### Finding the strain along the line at right angles to a shortest lattice vector under uniaxial stress that gives YCI (single layer) the right work function

To settle which strain along the line at right angles to a shortest lattice vector under uniaxial stress yields a work function of 4.690 eV for YCI (single layer), within 0.007 eV, a series of LDA calculations was run in VASP. Runs are available at 0, +1.5, +3 and +4.5 % and at no other settings.

At 0 %, the opening run comes out at 4.638 eV. The search began at the edge of the range, where the result turned out too low. That narrowed the options to settings on one side only, and the following run, with +3 %, gives 4.739 eV. A straight line through the last two runs reaches the target at about +1.5 %. The nearest available setting is +1.5 %, which gives 4.691 eV. That is within the tolerance, so the search ends there, after three runs.